Matching a wanted elastic constant C44 within a set of crystals that contain aluminium

The target is an elastic constant C44 of 99.5 GPa, within 4.0 GPa, and the candidates are 12 crystals that contain aluminium. Calculations with PET-OMat-S in UPET are run for one of them at a time. Before choosing, we list the volume per atom of each candidate, which earlier calculations have already provided.

```
candidate	volume per atom (Å³)
Al2Ni3P (R-3m)	12.08
AlGaIn2O6 (P-6m2)	11.63
MnAl2Pt4Ru (R-3m)	15.01
AlGa6Sb3As4 (R3m)	26.36
Al2SbP (R3m)	25.27
NbAlPb2O6 (P4/mmm)	12.67
ScAl2GaN4 (R3m)	9.54
SrCaAl7Ge (P4mm)	21.62
Al5Co3Rh2 (P-6m2)	14.07
Al2CoCu (I4/mmm)	12.39
Al7Pt (R-3m)	16.19
Hf2Nb2AlN5 (I4/mmm)	10.91
```

We are guided by earlier results for crystals that contain aluminium, in which those with a larger volume per atom mostly show a lower elastic constant C44.

We start with Hf2Nb2AlN5, which gives 119.4 GPa. The result exceeds the target. Next comes Al5Co3Rh2, with a larger volume per atom of 14.07 Å³, and it gives 15.6 GPa. A straight line through the last two results puts the target at a volume per atom of about 11.52 Å³. Of the remaining candidates, AlGaIn2O6 comes nearest (11.63 Å³), and it gives 97.1 GPa. That matches the target of 99.5 GPa, so this crystal is the one sought.